Finding a crystal with a target volume per atom among crystals that contain chromium

Using VASP at the PBEsol level, I search 13 crystals that contain chromium for a volume per atom of 10.87 Å³, with a tolerance of 0.60 Å³, calculating one candidate at a time. The mean atomic mass is already known for every candidate and is listed below.

```
candidate,structure,mean atomic mass (u)
Cr2AlC,P6_3/mmc,35.75
VCr,Cmmm,51.47
CrTe2,CdI2 type,102.40
CrN,zinc blende,33.00
Cr2N,P-31m,39.33
CrB2,P6/mmm,24.54
CrO2,rutile,28.00
CrBr2,C2/m,70.60
CrB,Cmcm,31.40
CrO2,P4_2/mnm,28.00
CrN2,Pnnm,26.67
CrO2,R3m,28.00
NaCrO2,R-3m,26.75
```

In earlier results for crystals that contain chromium, candidates with a higher mean atomic mass mostly showed a larger volume per atom. I choose the next candidate accordingly. A first calculation for CrB2 yields 7.42 Å³. Too low. A crystal with a higher mean atomic mass comes next, namely Cr2AlC at 35.75 u, which gives 10.78 Å³. The value agrees with 10.87 Å³ within the tolerance, so this crystal is the answer to the search.